Using optB88-vdW in VASP, we look for the biaxial strain in the (0001) plane that brings the minimum direct gap of ScInO3 (R3c) to 2.77 eV, within 0.02 eV. All structures here are relaxed beforehand with PBE. The answer has to come from a fixed set of settings, because runs are possible only at -4.5, -3, -1.5 and 0 %.

A first calculation at 0 % gives 2.71 eV. Our first choice is the setting at one end of the range, and the result is too low. Only one side is left to search. We continue with -1.5 %, which gives 2.80 eV. We find no setting within the tolerance. The results for -1.5 % and 0 % enclose the target, 2.77 eV, and -1.5 % lies closest at 2.80 eV. Drawing a straight line between the two, we estimate the target at about -1.0 %.